Finding a crystal with a set shear modulus among crystals that contain cadmium

To find which of 14 crystals that contain cadmium reaches a shear modulus of 22.25 GPa within 0.70 GPa, we ran PBEsol calculations in VASP, one candidate at a time.

The table below lists the mean nearest-neighbour distance of each candidate, taken from earlier calculations.

```
candidate           mean nearest-neighbour distance (Å)
Mg2ZnCdTe4 (Pm)                                    2.71
CdTe2 (Pa-3)                                       2.84
Mg3Cd3Se5S (P3m1)                                  2.56
Cd4Se3S (P3m1)                                     2.59
Zn3CdS4 (Cm)                                       2.35
ScCdSbS (R3m)                                      2.57
NaAlCd2Te4 (I-42m)                                 2.72
MgZnCd2Se4 (Pm)                                    2.52
MgZnCd2Se4 (Amm2)                                  2.52
NaCdP (P6_3mc)                                     2.63
MgZn3CdSe5 (Imm2)                                  2.48
BeCd2SeS2 (Imm2)                                   2.26
ZnCdC2O6 (R-3)                                     1.48
ZnCd3Se8 (R-3)                                     2.50
```

The choice followed earlier results for crystals that contain cadmium, in which a larger mean nearest-neighbour distance was mostly accompanied by a lower shear modulus. A first calculation for ScCdSbS gave 8.28 GPa. The result fell short of the target, so we went to BeCd2SeS2, whose mean nearest-neighbour distance of 2.26 Å is smaller. It gave 24.89 GPa. A straight line through the last two results put the target at a mean nearest-neighbour distance of about 2.31 Å. The nearest remaining candidate was Zn3CdS4 (2.35 Å), which gave 28.00 GPa. This went the wrong way for Zn3CdS4, contrary to the rule of thumb. Clearly the mean nearest-neighbour distance did not account for everything, and the search continued. Since the result was too high, we chose Mg3Cd3Se5S, with a larger mean nearest-neighbour distance (2.56 Å). Its result was 14.90 GPa. Following a straight line through the last two points, we aimed for a mean nearest-neighbour distance of about 2.44 Å. The nearest remaining crystal, MgZn3CdSe5 at 2.48 Å, gave 21.56 GPa. That matched the target of 22.25 GPa, and no further crystals were checked.